## Crystals that contain tin: screening by elastic constant C12

Among 11 crystals that contain tin, one is sought whose elastic constant C12 equals 71.4 GPa to within 4.0 GPa. Candidates are calculated in turn with PET-OMat-S, using UPET.

Listed below is the volume per atom of each candidate, as found in earlier calculations.

```
candidate,volume per atom (Å³)
CoAgSn (I4/mmm),17.207
Cu2Ag7Sn3 (P3m1),19.094
NbNi4Sn (F-43m),13.298
Sn3N4 (I-43d),15.266
Ge3Sn3N8 (R3),13.576
Lu2Pd2Sn (P4/mbm),21.090
Si5Ge5Sn2 (P3m1),24.221
Sn3SeS2 (P-3m1),25.903
Si5SnPbC5 (P3),13.605
CuAgPtSn (F-43m),16.793
GeSn2Te2Se (P3m1),30.031
```

For crystals that contain tin, previous results indicate that the elastic constant C12 is mostly lower where the volume per atom is larger. The choice of the next candidate is based on this trend.

The first candidate is Cu2Ag7Sn3, for which the elastic constant C12 comes out as 82.2 GPa.

As the result exceeds the target, the next candidate should have a larger volume per atom. Lu2Pd2Sn, with 21.090 Å³, gives 73.0 GPa.

The search thus ends with this crystal, whose value matches the target of 71.4 GPa within the tolerance.